For WS2 (P6_3/mmc), the question is at which pressure the band gap reaches 0.70 eV, within 0.03 eV. Calculations with PBEsol in the unnamed plane-wave code answer it one run at a time. Only the following settings can be computed: -2, -1, 0, 0.3, 0.7, 1.5, 3, 5, 7.5 and 10 GPa.

The search opens at 0 GPa, with a result of 0.65 eV.

The value is below the target, but from one run we cannot yet tell which way the setting should change. A second run at 0.3 GPa gives 0.64 eV.

Moving in that direction did not help, so we try -2 GPa on the opposite side and obtain 0.81 eV.

The last two points, joined by a straight line, suggest about -0.51 GPa. So the next run is at -1 GPa, the nearest setting, with a result of 0.72 eV.

This result is within the tolerance, which brings the search to an end.

The following table gathers the runs from the account above, from first to last.

| pressure (GPa) | band gap (eV) |
|---|---|
| 0 | 0.65 |
| 0.3 | 0.64 |
| -2 | 0.81 |
| -1 | 0.72 |